We want to know the biaxial strain in the (001) plane at which MnCoNi2 (Pmm2) has a volume per atom of 10.10 Å³, to within 0.02 Å³. The runs below were done with PBEsol in VASP. Results can be looked up for the settings -4.5, -3, -1.5 and 0 %, but not for any intermediate setting.

We start at 0 %, which gives 10.56 Å³. We know that stretching a crystal usually gives it more volume. With the value too high, the next run uses -3 % and gives 10.26 Å³.

The last two runs, joined by a straight line, point to about -4.6 %. The nearest available setting is -4.5 %. It gives 10.09 Å³. The result lies within the tolerance, and no further runs are needed.